Matching a target shear modulus within crystals of the CsCl type

Using PW91 in VASP 6.6.1, we calculate the shear modulus of 9 crystals of the CsCl type one by one until one reaches 106.5 GPa within 3.0 GPa.

From earlier calculations, the mean nearest-neighbour distance of each candidate is known:

```
candidate	mean nearest-neighbour distance (Å)
MgAu	2.863
AlFe	2.488
AlNi	2.504
HfRu	2.811
AlRu	2.604
GaRu	2.626
MgAg	2.886
FeRu	2.558
AlCo	2.469
```

The choice follows a trend in earlier results for crystals of the CsCl type: a larger mean nearest-neighbour distance usually comes with a lower shear modulus.

The first candidate is FeRu, and its shear modulus comes out as 92.1 GPa. The value falls short, so we move to AlFe, with a smaller mean nearest-neighbour distance of 2.488 Å. It returns 100.1 GPa. The result falls short of the target. We therefore pick AlCo, whose mean nearest-neighbour distance is smaller at 2.469 Å, and obtain 107.9 GPa. That matches the target of 106.5 GPa, and the search stops after three runs.